## Biaxial strain in the (010) plane required for a target minimum direct gap in Ca4GeN4 (P2_1/c)

The question considered is which biaxial strain in the (010) plane brings the minimum direct gap of Ca4GeN4 (P2_1/c) to 1.464 eV, with a tolerance of 0.007 eV. It is answered by PBEsol calculations in the unnamed plane-wave code. The search is restricted to the computed settings, namely -3, -1.5, 0, +1.5 and +3 %.

The first run, at -1.5 %, gives 1.493 eV.

Being too high, the result calls for a second run. With no direction known from one run, 0 % is chosen, giving 1.465 eV. The search therefore ends, having required two runs in total.